The task is to find which of 11 crystals that contain selenium has a mean nearest-neighbour distance of 2.68 Å, within 0.02 Å. The mean nearest-neighbour distance is calculated one candidate at a time with rVV10 in the unnamed code.

The mean atomic mass of every candidate was known beforehand. Here it is:

```
candidate,structure,mean atomic mass (u)
ZnPbSe2,P3m1,107.6
ZnPbSe2,P-6m2,107.6
Re3WTe6Se2,P3m1,138.8
Bi2TeSe2,R3m,140.7
Cd2SeS,P4/nmm,84.0
Te5Se,C2,119.5
Zr3Se5S,R3,77.8
WGeSe2S2,Cm,79.8
Bi2TeSe2,Cm,140.7
WMoSe6,Amm2,94.2
GeSb2Te2Se2,R3m,104.2
```

Earlier results for crystals that contain selenium show that those with a higher mean atomic mass mostly have a larger mean nearest-neighbour distance. That gives a sensible way to choose which candidate to try. For the first run I took Cd2SeS, and the result is 2.75 Å. That is too high, so the next candidate should have a lower mean atomic mass: Zr3Se5S, with a mean atomic mass of 77.8 u. It gives 2.66 Å. This crystal is the answer, since its result is within the tolerance of the target.